Selection from crystals of space group I-4 on the basis of formation energy

The aim was to find which of 15 crystals of space group I-4 has a formation energy of -0.813 eV/atom to within 0.100 eV/atom. Candidates were calculated one after another with CP2K at the PBEsol level. Below, the volume per atom known from earlier calculations is tabulated for each of the candidates.

| candidate | volume per atom (Å³) |
|---|---|
| Al4GaN5 | 10.799 |
| AlGaHgS4 | 22.258 |
| Cu2ZnSnSe4 | 23.297 |
| YTlGe2N4 | 14.621 |
| WMoPb2O8 | 15.206 |
| Al2HgS4 | 22.185 |
| Cd2SiGeAs4 | 25.023 |
| Li2SnPbTe4 | 36.527 |
| Si9C | 17.728 |
| HfZnCu2Se4 | 22.740 |
| Ga4InAs5 | 24.284 |
| YV2InO8 | 11.380 |
| SrCaTiSnO6 | 12.348 |
| Mg2GeSnAs4 | 26.986 |
| ZnAu2GeTe4 | 29.965 |

The choice of the next candidate was based on earlier results for crystals of space group I-4, according to which a larger volume per atom is mostly accompanied by a higher formation energy.

1. For Mg2GeSnAs4, the first candidate, the formation energy was calculated as -0.207 eV/atom.
2. The result lay above the target. Accordingly, a candidate with a smaller volume per atom was selected, namely Al2HgS4 (22.185 Å³), which gave -0.877 eV/atom.

Agreement within the tolerance was thereby obtained, and the search among the crystals was ended after two runs.